### Tuning the transverse speed of sound of AlN (wurtzite) through the share of Al replaced by B

At which share of Al replaced by B does the transverse speed of sound of AlN (wurtzite) reach 6.251 km/s, within 0.080 km/s? We answer this with a series of PET-OMAD-S calculations in UPET 0.3.1. Only the settings 0, 16.7, 66.7, 83.3 and 100 % were available for the calculations, and any answer must be drawn from them.

The search opens with a run at 66.7 %, which gives 7.584 km/s. The value is too high. Because one run cannot indicate the direction, a second one at 83.3 % is needed, and it gives 8.757 km/s.

The previous step moved away from the target, so we turn to 16.7 %, on the opposite side, which yields 6.392 km/s. The last step went the right way but not far enough, so the next run is at 0 %, further on. It gives 6.000 km/s. Neither 0 % nor 16.7 % meets the target within the tolerance, even though these neighbouring settings give results on either side of 6.251 km/s. The smaller deviation belongs to 16.7 %, which gives 6.392 km/s, while a straight line between the two results reaches the target near 11 %.

Taken together, the runs form the sequence shown in the table below, from first to last.

| share replaced (%) | transverse speed of sound (km/s) |
|---|---|
| 66.7 | 7.584 |
| 83.3 | 8.757 |
| 16.7 | 6.392 |
| 0 | 6.000 |